# Picking a crystal with a set minimum direct gap from crystals of space group P3m1

The question is which of 12 crystals of space group P3m1 has a minimum direct gap of 0.82 eV, within 0.08 eV. The minimum direct gap is calculated with mBJ in VASP, one candidate at a time. For the structures themselves, a prior relaxation with PBE was used.

Each candidate's mean atomic mass is already available and listed here.

| candidate | mean atomic mass (u) |
|---|---|
| MgZn7O8 | 38.1 |
| GaIn2N3 | 56.9 |
| BeCd2SeS2 | 62.8 |
| MgCdSe2 | 73.7 |
| Zn3HgS4 | 65.6 |
| MgZnSe2 | 61.9 |
| Zn6Te2SeS3 | 68.6 |
| MgHgSe2 | 95.7 |
| ZnCdHgTe3 | 126.9 |
| ScAlN2 | 25.0 |
| MgSiN2 | 20.1 |
| ZnCd3Te2Se2 | 102.0 |

For crystals of space group P3m1, earlier results suggest that a higher mean atomic mass usually comes with a smaller minimum direct gap, so the choice follows that trend.

1. For MgZnSe2, the first candidate, the calculation gives 2.99 eV.
2. Too high. Moving to a higher mean atomic mass, the next candidate is ZnCdHgTe3 at 126.9 u, giving 0.88 eV.

Close enough: this is the crystal that was wanted.